Calculations with PBE in Quantum ESPRESSO 7.5 are run on one candidate at a time to find which of 10 films that contain iodine has an electron affinity of 4.12 eV, within 0.08 eV. The geometries come from an earlier relaxation with PBEsol and were kept as they were for the present calculations. Earlier calculations supply the band gap of the candidates, and the table below gathers these values.

```
candidate	crystal structure	film	band gap (eV)
In2IBr(110)	Amm2	9.8 Å	1.3
InI(001)	–	12 Å, In at the surface	1.5
BaSrI2F2(11-20)	R-3m	8.5 Å	3.4
Mg2AsI(11-20)	R3m	11.0 Å	1.3
In3Tl2I5(001)	–	12 Å, Tl at the surface	1.5
Cs2SnI6(111)	Fm-3m	20.0 Å	0.1
Sn2IF3(110)	Cmcm	12.2 Å	2.7
AgBiPI(11-20)	R3m	8.1 Å	0.7
Na4H2ICl(11-20)	–	7 Å, I at the surface	3.3
Sr2MgH5I(10-10)	–	9 Å, I at the surface	2.0
```

For films that contain iodine, earlier results show that the band gap and the electron affinity mostly move in opposite directions, with a larger band gap usually meaning a smaller electron affinity. This pattern guided which candidates were tried.

For Na4H2ICl(11-20), the first crystal tried, the result is 1.99 eV. The value falls short, so AgBiPI(11-20) is calculated next, as its band gap of 0.7 eV is smaller. This gives 4.14 eV. With this the search ended, since this crystal meets the target of 4.12 eV, after two runs in total.